Task: find the strain along [0001] under uniaxial stress at which the uniaxial stress of LiAgCl2 (R-3m) reaches −0.16 GPa within 0.03 GPa, using PBEsol calculations in GPAW. The search is restricted to the settings -1, -0.5, +0.5 and +1 %.

First, at +0.5 %, the result is 0.16 GPa. The value is too high. Since more stretching needs more tensile stress, the next setting is −1 %, which gives −0.32 GPa. The last two runs, joined by a straight line, point to about −0.50 %. At −0.5 %, the closest available, the result is −0.16 GPa. The result is close enough to −0.16 GPa, so the search is complete after three runs.